Calculations with PBEsol in SIESTA were used to find at which share of Ca replaced by Li the volume per atom of Ca (fcc) came to 20.060 Å³, within 1.000 Å³. The settings open to the runs were limited to 0, 25, 50, 75 and 100 %.

The first run, at 50 %, gave 30.386 Å³. The value was above the target. With only one run the direction was unknown, so a second run followed at 0 %, giving 39.614 Å³. Since the value had moved away from the target, the next setting was 75 %, in the other direction. It gave 26.274 Å³.

The direction was right, but the target was not yet reached, so 100 % came next and gave 19.696 Å³. Since this lay within the tolerance, the search was complete. By interpolation between the runs, the value would be exactly 20.060 Å³ at about 98.6 %.